For Pt2SiGe (Pmc2_1), the volume per atom is to reach 15.739 Å³, within 0.020 Å³. The share of Pt replaced by Pd needed for this is found with PET-MAD-S 1.6 calculations in UPET 0.3.1. Values can be obtained at 0, 25, 50, 75 and 100 %, but not in between.

The search starts at 100 %. This gives 15.495 Å³. Too low a result at the end of the range leaves only one direction open. The first run gave such a result. The next run therefore uses 50 %. It yields 15.616 Å³. This is closer, but still short of the target. The next run goes on to 25 %. It gives 15.730 Å³. This meets the target of 15.739 Å³ within the tolerance. The search is complete.

The table that follows summarises the runs. Their order is the order of calculation.

<table>
<tr><th>share replaced (%)</th><th>volume per atom (Å³)</th></tr>
<tr><td>100</td><td>15.495</td></tr>
<tr><td>50</td><td>15.616</td></tr>
<tr><td>25</td><td>15.730</td></tr>
</table>